Which of 11 crystals of three elements has a minimum direct gap of 6.478 eV, within 0.090 eV? The candidates were calculated one at a time with rMGGAC in VASP 6.6.1 to answer this. The calculations start from structures that had already been relaxed with HSE06. The following table gives the known mean atomic mass of each candidate.

```
candidate                  mean atomic mass (u)
AgGaS2 (I-42d)                               60
AlGa2N3 (P3m1)                               35
CdGeP2 (I-42d)                               62
MgCdTe2 (P-4m2)                              98
AlBiO3 (R-3c)                                57
B2AsP (P-4m2)                                32
CaSiO3 (cubic perovskite)                    23
MgCdS2 (P-4m2)                               50
RbLiS (P4/nmm)                               41
CsRbS (P4/nmm)                               83
RbKS (P4/nmm)                                52
```

Since earlier results for crystals of three elements mostly pair a higher mean atomic mass with a smaller minimum direct gap, candidates were chosen with this in mind.

The first candidate is RbLiS, whose minimum direct gap comes out as 4.168 eV. Being too low, the result leads to CaSiO3, a candidate with a lower mean atomic mass of 23 u. Its calculation gives 6.459 eV. After two runs, CaSiO3 is found to meet the target of 6.478 eV, with 6.459 eV.